The target for MgTe (P4_2/mnm) is a mean nearest-neighbour distance of 2.742 Å, within 0.002 Å. The setting to find is the pressure, and PET-MAD-S 1.6 calculations in UPET 0.3.1 are used for it. Only a fixed set of settings can be run here: 0, 0.5, 1 and 1.5 GPa.

At 0 GPa, the result is 2.781 Å. We are too high at the moment. Since pressure usually brings the atoms closer together, 0.5 GPa is the sensible next step. It comes out at 2.768 Å. A straight line through the last two runs reaches the target at about 1.50 GPa. The nearest available setting is 1.5 GPa, which gives 2.743 Å. This meets the target, and we stop.